Calculations with HSE06@PBE, performed in GPAW 26.7.0, are used to locate the pressure at which MgGeO3 (R32) has a minimum direct gap of 5.0 eV, within 0.1 eV. The crystal structures used here had previously been relaxed with PBE. Calculations are available only at the following settings: 0, 2, 4 and 8 GPa.

At 0 GPa, the starting point, the calculation returns 4.5 eV.

The search began at the very edge of the available settings, and that first result fell short. The next step was therefore 4 GPa, and it produced 4.7 eV.

A linear estimate from the two most recent results points to roughly 10.0 GPa. The closest setting that can be used is 8 GPa, and it yields 4.9 eV.

This meets the target within the tolerance, and three runs were needed in all.